# Finding a crystal with a given surface energy among films with (11-20) faces

Suppose we want a crystal with a surface energy of 0.40 J/m², give or take 0.04 J/m², among 11 films with (11-20) faces. We calculate the surface energy of the candidates one by one with r2SCAN, using VASP.

We begin with what earlier calculations tell us: the mean nearest-neighbour distance of every candidate, shown in the table below.

```
candidate         crystal structure    film  mean nearest-neighbour distance (Å)
AlInSbP(11-20)                 P3m1   6.4 Å                               2.4608
BaSi2(11-20)              CdI2 type  10.1 Å                               2.7347
MgZnSeS(11-20)                 P3m1   4.0 Å                               2.3365
NaInSe2(11-20)                 R-3m   6.0 Å                               2.6921
InSb(11-20)                wurtzite   7.0 Å                               2.8256
MgBe2As2(11-20)               P-3m1  15.1 Å                               2.3497
B5Sb2AsP2(11-20)                R3m   3.4 Å                               1.9499
GaInAs2(11-20)                 P3m1   8.3 Å                               2.4832
InNi3Bi(11-20)                P-6m2   8.5 Å                               2.5213
TiAl2Co(11-20)                  R3m   8.5 Å                               2.3819
ScAl3N4(11-20)                 P3m1   8.0 Å                               1.8692
```

Our choice was guided by earlier results for films with (11-20) faces, which show that those with a larger mean nearest-neighbour distance mostly have a lower surface energy. First we calculate NaInSe2(11-20), which gives 0.50 J/m². This is too high, so we next take a crystal with a larger mean nearest-neighbour distance: BaSi2(11-20), whose mean nearest-neighbour distance is 2.7347 Å. It gives 0.48 J/m². That lies above the target, so we move to InSb(11-20), which has a larger mean nearest-neighbour distance of 2.8256 Å. The calculation gives 0.41 J/m². This crystal fulfils the target of 0.40 J/m². It is the one we were looking for, found after three runs.